**Worked example: searching crystals that contain scandium for a target minimum direct gap**

We are looking for a minimum direct gap of 2.05 eV, within 0.06 eV, among 9 crystals that contain scandium. The minimum direct gap is calculated for one crystal at a time, with HSE06+D3 in VASP 6.6.1. Here is the volume per atom of each candidate, taken from earlier calculations.

```
candidate            volume per atom (Å³)
Sc3SbTe4Se2 (Pm)                    28.50
Mg2Sc2Te2S3 (P-3m1)                 26.09
Sc2Te2S (R-3m)                      26.16
ScSiTe3 (P-31m)                     30.90
MgSc2Se4 (R-3m)                     27.73
Sc2Sb2Te3Se3 (Pm)                   28.43
ScNbF8 (Amm2)                       12.10
ScSiSe3 (P-31m)                     24.90
ScSiS3 (P-31m)                      21.84
```

Among crystals that contain scandium, a larger volume per atom has mostly gone with a smaller minimum direct gap in earlier results, which tells us where to look. First up is Sc2Sb2Te3Se3, with a result of 0.76 eV. Being below the target, the result points to a smaller volume per atom. For ScSiSe3 (volume per atom 24.90 Å³), the calculation gave 2.01 eV. This crystal fits the target, and the search is done.